Identifying crystals with the Heusler structure that contain tin with a target elastic constant C11

This study searches 9 crystals with the Heusler structure that contain tin for an elastic constant C11 of 68.2 GPa within 3.0 GPa. Each candidate is evaluated in turn with PBE as implemented in the unnamed code.

The formation energy of each candidate, known from earlier calculations, is listed below.

| candidate | formation energy (eV/atom) |
|---|---|
| MnAg2Sn | 0.164 |
| MnNi2Sn | −0.161 |
| LiNi2Sn | −0.264 |
| Ni2PdSn | −0.213 |
| MnRh2Sn | −0.413 |
| Ni2CuSn | −0.124 |
| Ni2AuSn | −0.102 |
| Ni2AgSn | −0.038 |
| TiCo2Sn | −0.366 |

For crystals with the Heusler structure that contain tin, earlier data suggest that the elastic constant C11 is mostly lower where the formation energy is higher, which is used to direct the search. The first candidate, MnRh2Sn, gives an elastic constant C11 of 180.4 GPa. As this exceeds the target, a crystal with a higher formation energy is chosen next: Ni2AgSn, with −0.038 eV/atom, which gives 144.6 GPa. With the value too high, a higher formation energy is sought, and MnAg2Sn (0.164 eV/atom) is selected. It returns 69.9 GPa. As this matches the target within the tolerance, the crystal sought has been found and the search terminates.